Which of the crystals that contain titanium has the wanted formation energy

We look for a crystal among 10 crystals that contain titanium with a formation energy of -0.9499 eV/atom. A result within 0.1000 eV/atom counts. Each candidate is calculated on its own with MACE-MPA-0 in MACE. Earlier calculations give the mean nearest-neighbour distance for each candidate. They are listed in the table below.

```
candidate           mean nearest-neighbour distance (Å)
YTiSO6 (P312)                                     1.825
Hf2TiNbO8 (Cmm2)                                  2.018
ZrTi3O8 (P3m1)                                    1.833
BaTi2PbO6 (P4/mmm)                                2.158
HfTi3Se8 (C2/m)                                   2.543
Hf2TiNbO8 (P-42m)                                 1.971
TiAl2Ru2W (Imm2)                                  2.609
BaSrTiSnO6 (Pmmm)                                 2.172
Sr2TiNbO6 (P4/mmm)                                2.146
TiAl8Au3 (C222)                                   2.715
```

Earlier results for crystals that contain titanium show a trend. Those with a larger mean nearest-neighbour distance mostly have a higher formation energy. I used this to choose the next candidate. For ZrTi3O8, the first candidate, we get -3.1724 eV/atom. Since the result is too low, we look for a larger mean nearest-neighbour distance. HfTi3Se8 has 2.543 Å. Its result is -1.0187 eV/atom. The value is close enough to -0.9499 eV/atom. This crystal is the answer.